### The biaxial strain in the (100) plane required for a target Fermi velocity of NiB (Cmcm)

For NiB (Cmcm), the biaxial strain in the (100) plane is sought at which the Fermi velocity comes to 4.34 ×10⁵ m/s within 0.03 ×10⁵ m/s. The runs use AM05 in VASP. Calculations are available only at the following settings: -3.6, -2.4, -1.2 and 0 %.

The first run, at −1.2 %, gives 4.49 ×10⁵ m/s. A second run is needed to find the direction, since the value is too high. At 0 % it gives 4.64 ×10⁵ m/s. A straight line through the two latest runs gives about −2.4 %. Rounded to the nearest setting, −2.4 %, the run yields 4.39 ×10⁵ m/s. The last step went the right way but not far enough, so the next run is at −3.6 %. It gives 4.26 ×10⁵ m/s. The target of 4.34 ×10⁵ m/s falls between the results for −3.6 % and −2.4 %, which are neighbours among the available settings. Neither result is within the tolerance, so the search ends without a match. The nearest value, 4.39 ×10⁵ m/s, comes from −2.4 %, and linear interpolation places the target at about −2.9 %.

All runs, in the order performed, are collected in the table below.

```
strain (%)  mean Fermi velocity (×10⁵ m/s)
−1.2                                  4.49
0                                     4.64
−2.4                                  4.39
−3.6                                  4.26
```